We searched 10 crystals that contain fluorine for a volume per atom of 11.92 Å³ within 0.80 Å³, calculating one candidate at a time with PBE in Quantum ESPRESSO.

Listed below is the mean atomic mass of each candidate, already known:

```
candidate  structure  mean atomic mass (u)
Cd3Br4F2      I4/mmm                    77
YF3             Pnma                    36
MgMn2F6        P-3m1                    28
Rb2CrAgF6      Fm-3m                    44
Na2TiF6        P-3m1                    23
Na2LiF3        P-3m1                    18
SrCd3F8        Pm-3m                    48
Ca3Br4F2      I4/mmm                    53
MgPdF4          Cmmm                    34
BaGaAgF6        P312                    48
```

Earlier results show that, for crystals that contain fluorine, the volume per atom is mostly larger when the mean atomic mass is higher. This guides which candidate comes next.

Starting with Cd3Br4F2, the volume per atom comes out as 31.35 Å³.

Above the target, hence YF3 next, whose mean atomic mass of 36 u is lower. Result: 12.92 Å³.

A straight line through the last two results puts the target at a mean atomic mass of about 34 u. Closest among those left is MgPdF4 (34 u), which gives 12.98 Å³.

With MgPdF4, the value went the wrong way, which shows that the mean atomic mass is not the only factor. We go on. Since the value is too high, we pick MgMn2F6 with its lower mean atomic mass (28 u) and obtain 11.45 Å³.

The result is within tolerance, so this is the crystal sought, and the search ends after four runs.